## Screening crystals that contain indium for a target band gap

The search covers 13 crystals that contain indium and looks for a band gap of 1.30 eV within 0.06 eV. Each candidate is calculated in turn with PBE in CP2K. All calculations use structures relaxed earlier with LDA. The following table gives the mean atomic mass of every candidate, known in advance.

| candidate | structure | mean atomic mass (u) |
|---|---|---|
| InGaZnO4 | R3m | 45 |
| Y3GaInN5 | R3m | 52 |
| NbInPb2O6 | P4/mmm | 72 |
| In2PN | R3m | 69 |
| Lu3GaInN5 | R3m | 78 |
| Sc7InN8 | Cmmm | 34 |
| YInAu4 | F-43m | 165 |
| AlGaInN3 | P2_1 | 42 |
| InPd2As | Pmn2_1 | 101 |
| LuIn3 | Cu3Au type | 130 |
| ZrHfIn | Ima2 | 128 |
| Hf2InAg | P4mm | 145 |
| TaInGe2O6 | Fm-3m | 54 |

Among crystals that contain indium, earlier results show that a higher mean atomic mass mostly goes with a smaller band gap. This guides the choice of candidates. Run 1: ZrHfIn, giving 0.00 eV. Next, with a lower mean atomic mass: Y3GaInN5 (52 u), giving 1.26 eV. This is the crystal being looked for. The search ends after two runs.